This section looks for the biaxial strain in the (0001) plane at which the bulk modulus of SiGe (P-3m1) is 64.3 GPa, within 0.9 GPa. All runs use PBEsol in Quantum ESPRESSO. Calculations can be carried out only at the following settings: 0, +1, +2 and +3 %.

A first run at 0 % yields 81.0 GPa.

With the first run at the end of the available range and its result too high, all remaining candidates lie on one side. +2 % is tried next and gives 69.5 GPa.

A straight line through the last two runs reaches the target at about +2.9 %. The nearest available setting is +3 %, which gives 64.0 GPa.

That result lies within the tolerance, so the search stops here after three runs.

All runs described above are listed below in the order in which they were made.

| strain (%) | bulk modulus (GPa) |
|---|---|
| 0 | 81.0 |
| 2 | 69.5 |
| 3 | 64.0 |